The task is to find, among 12 crystals that contain tantalum, one whose formation energy is -0.345 eV/atom within 0.030 eV/atom. The formation energy comes from optB88-vdW calculations in VASP, run for one candidate at a time. The following list gives the mean atomic mass of each candidate, known in advance.

```
candidate	structure	mean atomic mass (u)
TaNi3	P6_3/mmc	89.3
Ta3Pd	Pm-3n	162.3
TiTaW2	P4mm	149.1
Zr2Ta	P3m1	121.1
TaMo	CsCl type	138.4
TaIr3	P6_3/mmc	189.4
TaNbC2	R-3m	74.5
Ta4NbC5	I4/mmm	87.7
TaVC2	R-3m	64.0
TaCo2Ru	P4/mmm	100.0
TaSnS4	P-6m2	71.3
Ta3Rh	Cu3Au type	161.4
```

In earlier results for crystals that contain tantalum, the mean atomic mass and the formation energy mostly rise together. A higher mean atomic mass therefore points to a higher formation energy, and that guides the choice.

The search begins with TaMo, which gives -0.190 eV/atom.

The result is above the target, so I moved to a crystal with a lower mean atomic mass, namely Zr2Ta at 121.1 u. It gives 0.125 eV/atom.

This run on Zr2Ta did not follow the expected trend, so the mean atomic mass is not the only thing that counts. The search continues. To bring the value down, the next candidate has a lower mean atomic mass: TaVC2 (64.0 u). The result is -0.585 eV/atom.

Drawing a straight line through the last two results gives a mean atomic mass of roughly 83.3 u. The closest remaining match is Ta4NbC5 at 87.7 u, with a result of -0.689 eV/atom.

The result for Ta4NbC5 moved away from the target, against the rule of thumb, so the mean atomic mass is not all that matters here. The search goes on. Since the value falls short, a candidate with a higher mean atomic mass comes next. That is TaCo2Ru (100.0 u), which gives -0.240 eV/atom.

From the last two results, the linear estimate is a mean atomic mass of about 97.1 u. Among those left, TaNi3 is nearest with 89.3 u. It gives -0.355 eV/atom.

With this result inside the tolerance, the search is complete after six runs.